At which pressure does the density of TiSi2 (Fddd) come to 4.389 g/cm³, within a tolerance of 0.010 g/cm³? This is established through calculations with PBEsol using ABINIT 10.8.3. The set of permitted settings comprises 0, 4, 8 and 12 GPa and nothing beyond these.

The starting point is 0 GPa, which gives 4.178 g/cm³. It is known that pressure raises the density. As the value at this stage is too low, the search proceeds to 8 GPa, which gives 4.382 g/cm³. The target is thereby reached within the tolerance, and the search closes after two runs.